### Screening crystals of four elements by mean nearest-neighbour distance

Question: which of the 16 crystals of four elements reaches a mean nearest-neighbour distance of 2.04 Å, within 0.03 Å? It is answered by calculating one candidate at a time with MACE-MPA-0 in MACE. Each candidate's mean atomic mass is listed here:

```
candidate,mean atomic mass (u)
Co2W2BP (Pmn2_1),87.89
Sc3Al2GaN6 (Pmm2),28.55
AlB3Sb2N2 (P3m1),41.37
NaTi2BiO6 (P4mm),42.37
Sr4MgTi3O10 (I4/mmm),37.69
AlGaIn2Sb4 (R3m),101.67
Al5B2As5P2 (R3m),42.36
YSc2InN4 (R-3m),43.71
BaTiNi2Sb2 (R3m),91.02
Nb4CS2N (P-3m1),57.72
AlGaIn2O4 (P-6m2),48.79
NbMoSiC (Pmm2),57.24
La2AlRuO6 (C2/m),50.19
Sc2SiSnO7 (Cm),31.70
LaGa2BiO6 (P-3m1),58.33
Ni5Ru3Si2Ge2 (P3m1),66.51
```

Since earlier results for crystals of four elements mostly pair a higher mean atomic mass with a larger mean nearest-neighbour distance, this trend directs the search. Starting with NaTi2BiO6, the result is 1.96 Å. The result lies below the target, so La2AlRuO6, whose mean atomic mass is higher at 50.19 u, is tried. It gives 2.03 Å. That matches the target of 2.04 Å, and the search stops after two runs.